At what biaxial strain in the (010) plane does the strain normal to the plane of Te2H3C4NO (P-1) come to −0.689 %, within 0.100 %? Calculations with rVV10 in the unnamed plane-wave code answer this. The available settings are limited to -2, -1, +1 and +2 %.

We start at −2 % and get 1.341 %. Our current value is too high, and a crystal that is stretched in a plane usually gets thinner across it. The search therefore moves to −1 %, which gives 0.687 %. Drawing a straight line through the last two results, we expect the target near +1.1 %. We take the closest available setting, +1 %, and get −0.637 %. The result is close enough to the target, so we are done after three runs.